This search varies the strain along [0001] under uniaxial stress for Si7GeC8 (P3m1). The target density is 3.605 g/cm³, within 0.005 g/cm³. Each run is a calculation with r2SCAN in the unnamed plane-wave code. Only the settings -1, 0, +1 and +2 % can be computed.

First run at +2 %. Result: 3.542 g/cm³. The value so far is too low. Since stretching a crystal usually lowers its density, the next setting is +1 %. It gives 3.572 g/cm³.

The last two runs define a straight line. It meets the target near −0.1 %. The closest setting is 0 %, which gives 3.603 g/cm³. The target 3.605 g/cm³ is met within the tolerance. The search ends here.